Finding the biaxial strain in the (0001) plane that gives PbI2 (CdI2 type) a chosen density

The goal is to find the biaxial strain in the (0001) plane that gives PbI2 (CdI2 type) a density of 6.31 g/cm³, within 0.02 g/cm³. Calculations with PBE+D3(BJ) in VASP 6.6.1 are used for this. Runs are possible only at the following settings: -3.6, -2.4, -1.2 and 0 %.

The first run, at −3.6 %, gives 6.34 g/cm³. So far the result is too high. Since stretching a crystal usually lowers its density, the next setting should be −2.4 %. The run with −2.4 % gives 6.26 g/cm³. No setting meets the target of 6.31 g/cm³. It falls between the results for −3.6 % and −2.4 %, which are neighbours. Both results miss the tolerance. The best choice is −3.6 %, which gives 6.34 g/cm³. Linear interpolation puts the target at about −3.1 %.